The aim was to find the biaxial strain in the (100) plane at which PdPtSiGe (P2_1/m) has an in-plane stress of −2.3 GPa, to within 0.2 GPa, using r2SCAN calculations in VASP. The available runs are restricted to -1, -0.5, +0.5 and +1 %, and intermediate settings were not computed.

A first calculation at +1 % yields 2.3 GPa. It is known that more stretching needs more tensile stress. As the value so far is too high, the search turned to −0.5 %, where the result was −1.2 GPa. A straight line through the last two runs reaches the target at about −0.97 %. The nearest available setting is −1 %, which gives −2.4 GPa. With −2.4 GPa at −1 %, the target of −2.3 GPa is met, and the search ends after three runs.